The question to be answered is at which biaxial strain in the (0001) plane the mean nearest-neighbour distance of ZnS (P3m1) reaches 2.343 Å, within 0.002 Å. It is answered by calculations with PBE in VASP 6.6.1. Calculations can be carried out at the following settings only: -3.6, -2.4, -1.2 and 0 %.

The first run, at 0 %, gives 2.358 Å. The next setting is fixed by the observation that stretching a crystal usually moves its atoms apart. As the present value is too high, the run is made at -1.2 %. It gives 2.342 Å. This is within the tolerance, and the search is ended. By interpolation between the runs, a value of exactly 2.343 Å is estimated at approximately -1.13 %.